The question is which of 10 crystals of space group P4/nmm has a Fermi velocity of 3.7 ×10⁵ m/s, to within 0.1 ×10⁵ m/s. The Fermi velocity is calculated for one candidate at a time with PBE+D3(BJ) in VASP. The mean nearest-neighbour distance of each candidate is known from earlier calculations:

| candidate | mean nearest-neighbour distance (Å) |
|---|---|
| InP | 2.68 |
| CoS | 2.17 |
| InAs | 2.80 |
| FeS | 2.16 |
| CuS | 2.29 |
| NiS | 2.20 |
| CoSe | 2.30 |
| NiSe | 2.36 |
| FeTe | 2.56 |
| InSb | 3.02 |

Among crystals of space group P4/nmm, a larger mean nearest-neighbour distance has mostly gone with a higher Fermi velocity in earlier results. The search uses this as a guide.

We begin with FeS. Its Fermi velocity is calculated as 3.1 ×10⁵ m/s. That is too low, so a crystal with a larger mean nearest-neighbour distance is next: CoSe, whose mean nearest-neighbour distance is 2.30 Å. It gives 2.3 ×10⁵ m/s. CoSe went the wrong way, contrary to the rule of thumb. Clearly mean nearest-neighbour distance does not settle the matter on its own, and we carry on. Since that is too low, InP is run next for its larger mean nearest-neighbour distance (2.68 Å). It gives 3.8 ×10⁵ m/s. This crystal meets the target of 3.7 ×10⁵ m/s, so no further candidates need checking.